The question is at which biaxial strain in the (001) plane the minimum direct gap of Sc2AsPO8 (I-4m2) reaches 5.04 eV, within 0.01 eV. Calculations with r2SCAN in VASP answer it. The only settings that can be computed are -1.5, -0.75, 0, +0.75 and +1.5 %.

The search starts at 0 %. The result is 4.97 eV. The first value lies below the target. One run cannot tell which way to move. A second run at -1.5 % gives 5.04 eV. The result falls inside the tolerance. The search is complete.